Finding a wanted volume per atom among crystals that contain oxygen

Among 17 crystals that contain oxygen, you look for a volume per atom of 19.08 Å³, with a tolerance of 0.60 Å³. The calculations run one by one in CP2K with PBE+D3(BJ). Here is the known mean atomic mass of each candidate.

```
candidate	structure	mean atomic mass (u)
K2ZnCdO3	P2_1	43.43
TlAuO2	R-3m	108.34
ZnSiO3	Cm	28.29
Sr3PbO	Pm-3m	97.21
InAg3O2	R-3m	78.40
LaBiSe2O	P4/nmm	104.37
Li2CdGeO4	C2/m	32.86
Bi2SeO2	I4/mmm	105.79
GaSiGeO6	P2	29.60
CsLuC2O6	C2/c	42.79
GeSnO4	I-4m2	42.56
SnO2	P3_121	50.24
CdH2O2	P-3m1	29.28
Sr2TeO	R-3m	79.71
Zn3SO2	Imm2	43.37
SiO2	P6_222	20.03
HgO2	Pa-3	77.53
```

Earlier results for crystals that contain oxygen show that a higher mean atomic mass mostly goes with a larger volume per atom. We use this to choose the next candidate.

1. CdH2O2 comes first, with a volume per atom of 10.09 Å³.
2. The value is too low. Next is Sr2TeO, whose mean atomic mass of 79.71 u is higher, and the result is 25.64 Å³.
3. Joining the last two results by a straight line, you expect the target at a mean atomic mass of about 58.44 u. You pick SnO2, at 50.24 u, and get 16.41 Å³.
4. The result lies below the target. You move to a higher mean atomic mass and pick HgO2 (77.53 u), which yields 14.43 Å³.
5. HgO2 goes against the rule of thumb and takes the value further from the target. Clearly the mean atomic mass alone does not decide, and you carry on. Since the value falls short of the target, InAg3O2 comes next, with a higher mean atomic mass of 78.40 u. It gives 19.03 Å³.

That matches the target of 19.08 Å³, and the search ends after five runs.